### Finding the pressure that gives CoSi2 (fluorite) the wanted longitudinal speed of sound

We looked for the pressure at which the longitudinal speed of sound of CoSi2 (fluorite) comes to 7.683 km/s, give or take 0.020 km/s. All runs were done with PBEsol in Quantum ESPRESSO. Runs exist for 0, 1.5, 3 and 4.5 GPa and for no other settings.

The first run, at 0 GPa, gives 7.564 km/s.
At the end of the range, the first run gave a value that is too low. That leaves settings on one side only. Next is 1.5 GPa, which gives 7.643 km/s.
Right direction, too small a step. A run further along, at 4.5 GPa, comes out at 7.796 km/s.
Since the target falls between the values at 1.5 GPa and 4.5 GPa, we try 3 GPa, which lies between the two, and get 7.720 km/s.
The results for 1.5 GPa and 3 GPa bracket the target of 7.683 km/s, and there is no setting between them. Neither is within the tolerance, so the search stops without a match. The nearest result is 7.720 km/s, from 3 GPa. Connecting the two results by a straight line, the target is met at about 2.3 GPa.